Goal for MgZn2SnO4 (C2/m): find the pressure at which its minimum direct gap reaches 1.45 eV, within 0.02 eV. We calculate this with PBE+D3(BJ) in SIESTA. The available settings are limited to 0, 4, 8 and 12 GPa, and the answer must be sought among these.

Starting point 0 GPa, result 1.62 eV.

Since the first run already used an extreme setting and its value was too high, the search can only move one way. 4 GPa is next and gives 1.46 eV.

Close enough to 1.45 eV, so we're done.